At what biaxial strain in the (001) plane does the minimum direct gap of GeSnO4 (Cmmm) reach 1.03 eV, within 0.02 eV? To be settled by PBEsol calculations in VASP 6.6.1. Calculations are limited to the settings -2, -1, 0, +1 and +2 %.

Began at 0 % and got 0.93 eV. Since the value is too low and one run cannot show the trend, a run at −1 % follows. It gives 1.04 eV. Inside the tolerance, so search finished. Total: two runs.